Matching a target shear modulus across crystals of space group P4/mmm

We search 11 crystals of space group P4/mmm for a shear modulus of 145.1 GPa within 5.0 GPa, calculating each candidate separately with PET-MAD-S 1.6 in UPET.

Each candidate already has a volume per atom from earlier calculations. The table collects these values.

| candidate | volume per atom (Å³) |
|---|---|
| SnPbTeS | 29.9 |
| K2AlF5 | 16.0 |
| RbWN2F | 13.6 |
| Pt5SnPb | 18.2 |
| Zn4Sb2S | 22.6 |
| Zr2CN | 12.6 |
| HfNbCN | 11.5 |
| NaLiBr2 | 23.7 |
| Te | 32.4 |
| V2PC | 11.5 |
| TiNbAl6 | 15.7 |

Earlier results for crystals of space group P4/mmm show that those with a larger volume per atom mostly have a lower shear modulus. This guides the choice among the candidates. Zn4Sb2S comes first and gives a shear modulus of 24.5 GPa. Since the value is too low, we move to a smaller volume per atom and calculate HfNbCN (11.5 Å³), which yields 148.4 GPa. The result falls within the tolerance of the target, so this crystal is the one sought, found after two runs.